I wanted to find the biaxial strain in the (010) plane at which the mean nearest-neighbour distance of Zr3HfO8 (Pmm2) reaches 2.075 Å, within 0.001 Å, using PBE calculations in the unnamed code. Only the settings 0, +1, +2 and +3 % are open to me for calculations.

The first run, at +2 %, gave 2.065 Å.

The value is below the target. To find the direction, I tried 0 %, which gave 2.075 Å. The result lies within the tolerance of the target, so no further runs are needed.